Selection from crystals of three elements by minimum direct gap

It was to be found which of 9 crystals of three elements reaches a minimum direct gap of 2.807 eV, within 0.100 eV. For this, the candidates were calculated one at a time with HSE06+D3, using VASP 6.6.1.

From earlier calculations, the following values of mean nearest-neighbour distance are available for the candidates:

| candidate | mean nearest-neighbour distance (Å) |
|---|---|
| ZnH6C2 (P2_1/c) | 1.187 |
| Al2TeSe (P-6m2) | 2.541 |
| H3C4O (P2_1/c) | 1.148 |
| H2C7S6 (P-1) | 1.432 |
| Sb2Te2Se (C2/m) | 2.907 |
| H12C11S (P-1) | 1.166 |
| YSiTe3 (P-31m) | 2.587 |
| MgSc2Se4 (R-3m) | 2.541 |
| SiSbTe3 (R-3) | 2.584 |

For crystals of three elements, a larger mean nearest-neighbour distance has been found in earlier results to go mostly with a smaller minimum direct gap. The choice was guided by this.

The search was started with Sb2Te2Se, which gave 0.417 eV. To bring the result up, ZnH6C2 was taken next, as its mean nearest-neighbour distance of 1.187 Å is smaller. It gave 5.667 eV. Too high a result was obtained, and the next candidate, MgSc2Se4, was picked for its larger mean nearest-neighbour distance of 2.541 Å. Its result is 2.790 eV. This agrees with the target of 2.807 eV within the tolerance, and the search was concluded with this crystal. In total, three runs were made.